Search over biaxial strain in the (0001) plane for a target density of MoP (WC type)

Which biaxial strain in the (0001) plane gives MoP (WC type) a density of 7.51 g/cm³, to within 0.02 g/cm³? This is determined by calculations with PBE in Quantum ESPRESSO. Runs are possible at -2.4, -1.2, 0, +1.2 and +2.4 % only.

Starting at +1.2 % gives 7.14 g/cm³.

Value too low. The correction follows from the fact that stretching a crystal usually lowers its density, so 0 % is run next and gives 7.26 g/cm³.

The last two results, joined by a straight line, reach the target at about -2.5 %. At -2.4 %, the nearest available setting, the result is 7.51 g/cm³.

This matches the target within tolerance. Three runs in total.

For reference, the runs described so far, in the order they were made:

```
strain (%)  density (g/cm³)
1.2                    7.14
0                      7.26
-2.4                   7.51
```